# Search over share of Sb replaced by Te for a target density of states near the Fermi level of WMoSb2P2 (Cm)

For WMoSb2P2 (Cm), the share of Sb replaced by Te is sought at which the density of states near the Fermi level equals 0.38 states/eV per atom to within 0.01 states/eV per atom. The runs were made in VASP with PBEsol. The choice of setting is confined to 0, 8.33, 12.5 and 25 %, as runs cannot be performed anywhere else.

A first run was made at 0 %, giving 0.28 states/eV per atom. The first run was made at an end of the available range, and the value obtained was too low. Only settings on one side therefore remain, and 12.5 % is used next. A value of 0.31 states/eV per atom is obtained. The next run was made further along, at 25 %, because the last step had not gone far enough. It gave 0.38 states/eV per atom. The value is accepted, since it falls within the tolerance of the target. The search ends after three runs.